Using PBE in VASP, the pressure was adjusted from run to run to bring the lattice parameter c of HgBiO2 (P4mm) to 4.597 Å, within 0.040 Å. The available settings are limited to 0, 2, 4 and 8 GPa.

A first calculation at 0 GPa returns 4.946 Å.

The current value is too high, and pressure usually shortens the lattice parameters. The search therefore continued with 2 GPa, which produced 4.607 Å.

This is within the tolerance of the target, so the search ends here.